The goal is a mean nearest-neighbour distance of 2.513 Å for HfPtSe3S (single layer), with a tolerance of 0.001 Å, and the setting we vary is the biaxial strain in its plane. Each run is a PBEsol calculation in GPAW. Runs exist for 0, +1, +2 and +3 %. Those are the only settings we can pick from.

Starting at +1 %, the result is 2.506 Å.

The current value is too low. It is known that stretching a crystal usually moves its atoms apart. Following that, the next setting is +3 %, with a result of 2.514 Å. Since this is within the tolerance of the target value, there is no need for another run.